This report tracks a search among 11 crystals that contain tin for a formation energy of -2.4579 eV/atom within 0.0800 eV/atom, using SevenNet-0 in SevenNet, one candidate per run.

The table lists the volume per atom of each candidate as obtained in earlier calculations.

| candidate | volume per atom (Å³) |
|---|---|
| MgSnAs2 (R3m) | 28.94 |
| BaSn2PbO6 (I-42m) | 14.36 |
| In2Sn2IBrO6 (Fmmm) | 17.18 |
| GeSn3O8 (Cmmm) | 11.85 |
| CuAuSn2 (Imm2) | 21.57 |
| Sn3TeSeS (P3m1) | 29.05 |
| Cs2SnPbF6 (P4/mmm) | 22.86 |
| PrAlSn (I4_1md) | 26.27 |
| ThSn2O6 (P-31m) | 14.29 |
| GeSnO4 (C2/m) | 21.14 |
| HfSnSO2 (P4/mmm) | 17.14 |

For crystals that contain tin, earlier results link a larger volume per atom mostly to a higher formation energy. The next candidate is chosen accordingly.

GeSnO4 comes first and gives -1.4607 eV/atom. Above target. The next candidate, ThSn2O6, has a smaller volume per atom of 14.29 Å³ and gives -2.3791 eV/atom. With the target, -2.4579 eV/atom, met, this is the crystal sought. The search ends after two runs.